### Search of crystals that contain fluorine for a wanted longitudinal speed of sound

The question was which of 11 crystals that contain fluorine has a longitudinal speed of sound of 2.18 km/s, within 0.10 km/s. The longitudinal speed of sound was calculated with PBEsol in Quantum ESPRESSO, for one candidate at a time.

From earlier calculations, the following values of volume per atom are available for the candidates:

```
candidate         structure  volume per atom (Å³)
PbIF                 P4/nmm                 26.18
K3SF                  Pm-3m                 24.81
Cs2GeF6               Fm-3m                 19.86
CaTlF3     cubic perovskite                 17.29
HfNF           half-Heusler                 11.20
Cs2NaInF6             Fm-3m                 17.44
RbKF2                P4/mmm                 20.41
Na4ClF3               Pm-3m                 15.54
MgF2                 rutile                 10.97
Rb2MgF4              I4/mmm                 16.12
Cd2HgF6               P-3m1                 13.45
```

The candidates were chosen with the help of earlier results for crystals that contain fluorine, in which a larger volume per atom mostly goes together with a lower longitudinal speed of sound.

1. The first calculation was done for Rb2MgF4 and gave a longitudinal speed of sound of 4.32 km/s.
2. Too high a result was obtained, and the next candidate, K3SF, was picked for its larger volume per atom of 24.81 Å³. Its result is 4.60 km/s.
3. The result for K3SF moved away from the target, against the rule of thumb, so the volume per atom is not all that counts. The search was continued. To bring the result down, PbIF was taken next, as its volume per atom of 26.18 Å³ is larger. It gave 2.19 km/s.

This agrees with the target of 2.18 km/s within the tolerance, and the search was concluded with this crystal. In total, three runs were made.